Setting the mean nearest-neighbour distance of Si5Ge2Sn (P3m1) through the biaxial strain in the (0001) plane

Search over biaxial strain in the (0001) plane for Si5Ge2Sn (P3m1), target mean nearest-neighbour distance 2.388 Å within 0.001 Å, using revTPSS in VASP 6.6.1. Only -1.6, -0.8, 0, +0.8 and +1.6 % are available as settings.

The first setting, 0 %, gives 2.392 Å. The result so far is too high, and stretching a crystal usually moves its atoms apart. −0.8 % is therefore next and gives 2.388 Å. That meets the target of 2.388 Å within tolerance after two runs. Search complete.